## Locating the wanted band gap among crystals that contain cadmium

Among 11 crystals that contain cadmium, the workflow seeks one with a band gap within 0.100 eV of 2.772 eV, calculating the band gap with LDA in GPAW 26.7.0 for one candidate at a time. The structures were relaxed beforehand with PBEsol. The mean atomic mass of each candidate is already known:

```json
[
  {"candidate": "Al2CdS4", "structure": "I-4", "mean atomic mass (u)": 42.1},
  {"candidate": "CdO", "structure": "rock salt", "mean atomic mass (u)": 64.2},
  {"candidate": "CdTiO3", "structure": "R-3", "mean atomic mass (u)": 41.7},
  {"candidate": "BaCdSn2", "structure": "Amm2", "mean atomic mass (u)": 121.8},
  {"candidate": "ZnCdSeS", "structure": "R3m", "mean atomic mass (u)": 72.2},
  {"candidate": "Cs2CdS2O6", "structure": "R-3m", "mean atomic mass (u)": 48.9},
  {"candidate": "ZrCdSb2", "structure": "R3m", "mean atomic mass (u)": 111.8},
  {"candidate": "CdHgTeS", "structure": "P3m1", "mean atomic mass (u)": 118.2},
  {"candidate": "Cd6TeSe3S2", "structure": "P31m", "mean atomic mass (u)": 91.9},
  {"candidate": "MgZn2CdSe4", "structure": "Pm", "mean atomic mass (u)": 72.9},
  {"candidate": "Cd5HgSe6", "structure": "P-3m1", "mean atomic mass (u)": 103.0}
]
```

For crystals that contain cadmium, the band gap is mostly smaller where the mean atomic mass is higher, according to earlier results. The next candidate is chosen on this basis. The first candidate is Cd5HgSe6, with a band gap of 0.000 eV. Too low. A candidate with a lower mean atomic mass is next, CdTiO3 (41.7 u), which gives 2.905 eV. The last two results give a linear estimate of about 44.5 u for the mean atomic mass, so Al2CdS4, at 42.1 u, is next. It gives 2.703 eV. This crystal is the match, found after three runs.